# Searching films with (010) faces for a target ionisation energy

Which of 14 films with (010) faces has an ionisation energy of 6.14 eV, within 0.10 eV? The ionisation energy is calculated with HSE06 in the unnamed code, one candidate at a time.

From previous calculations, the band gaps of the candidates are:

| candidate | crystal structure | film | band gap (eV) |
|---|---|---|---|
| Sr2MgSb2(010) | Cmc2_1 | 8.8 Å | 1.4 |
| NiWO4(010) | P2/c | 5.6 Å | 4.1 |
| MgSn2Pb2Se5(010) | Imm2 | 12.0 Å | 1.1 |
| SrN6(010) | Fddd | 14.4 Å | 4.7 |
| CaO2(010) | C2/c | 5.3 Å | 2.7 |
| Mg2Cd3Te3Se2(010) | Cm | 8.9 Å | 2.6 |
| Ba2SrS3(010) | Immm | 9.3 Å | 3.2 |
| Zn4CdTeSe4(010) | Imm2 | 8.2 Å | 1.9 |
| MgHgS2(010) | Cm | 6.2 Å | 2.8 |
| Ag2SnTe2Se(010) | Cmc2_1 | 13.4 Å | 1.0 |
| CdSiN2(010) | Pna2_1 | 13.3 Å | 2.6 |
| SrS3(010) | Aea2 | 16.1 Å | 2.3 |
| Mg6Se5S(010) | C2/m | 5.7 Å | 1.0 |
| Cd4HgTe4Se(010) | Imm2 | 11.4 Å | 1.5 |

To choose among the candidates, we use what earlier results show for films with (010) faces: a larger band gap mostly comes with a higher ionisation energy.

The search begins with MgSn2Pb2Se5(010), whose ionisation energy is 4.49 eV.

Below the target. Next is Mg2Cd3Te3Se2(010), with a band gap of 2.6 eV, which is larger. The calculation gives 6.14 eV.

The result is within the tolerance. This is the crystal we were searching for.